Our task is to find, among 10 crystals of space group I-42d, a crystal whose mean nearest-neighbour distance equals 2.4208 Å within 0.0100 Å. Calculations with HSE06 in VASP are carried out for one candidate at a time.

The known values of the mean atomic mass for the candidates are given in the following table.

| candidate | mean atomic mass (u) |
|---|---|
| Ga2GeS | 61.03 |
| MgSiAs2 | 50.56 |
| MgSiP2 | 28.58 |
| ZnP2C | 34.83 |
| LiGaS2 | 35.20 |
| ZnPbP2 | 83.63 |
| CuInS2 | 60.62 |
| TlAgS2 | 94.09 |
| KGaTe2 | 91.01 |
| MgGeSb2 | 85.11 |

Among crystals of space group I-42d, a higher mean atomic mass has mostly gone together with a larger mean nearest-neighbour distance in earlier results. We use this tendency to choose among the candidates.

1. We begin with KGaTe2, for which the calculation gives 2.8474 Å.
2. As the result is too high, we proceed to MgSiAs2, whose mean atomic mass of 50.56 u is lower. The calculation gives 2.4210 Å.

This meets the requirement, and the search is complete after two runs.